Among 11 single layers, one with an electron affinity of 5.71 eV, within 0.10 eV, was to be found. Candidates were calculated one at a time with LDA in VASP. Structural relaxation had been carried out beforehand with PBE. Listed below is the band gap of each candidate, taken from earlier calculations.

| candidate | band gap (eV) |
|---|---|
| ZnHgCl4 | 2.35 |
| ZnSn2O3 | 1.91 |
| ZnHgI4 | 1.87 |
| SrCdBr4 | 2.96 |
| HfSe2 | 0.51 |
| MoO3 | 1.85 |
| MgSn2O3 | 2.03 |
| SrCa3Cd4Br16 | 3.08 |
| NbInS4 | 0.17 |
| MgSnI6 | 0.95 |
| SrCaCd2Br8 | 3.03 |

Earlier results for single layers show that those with a larger band gap mostly have a smaller electron affinity, and this was used to guide the choice of candidates.

For ZnHgI4, the first candidate, the electron affinity came out as 4.61 eV. To bring the result up, MgSnI6 was taken next, as its band gap of 0.95 eV is smaller. It gave 5.66 eV. The target of 5.71 eV is met within the tolerance, so this crystal is the one that was sought.